TaCr2WP4 (Amm2): solving for the pressure at a wanted mean nearest-neighbour distance

Target: mean nearest-neighbour distance of TaCr2WP4 (Amm2) equal to 2.3464 Å within 0.0020 Å, varying pressure. Method r2SCAN, code GPAW. There are no runs outside 0, 3, 6 and 9 GPa, so intermediate settings cannot be checked.

The initial calculation at 6 GPa gives 2.3564 Å. Current result: too high. Pressure usually brings the atoms closer together, so the correction points one way, and 9 GPa is the next run. It gives 2.3469 Å. The target was 2.3464 Å, and this result is within the tolerance, which ends the search.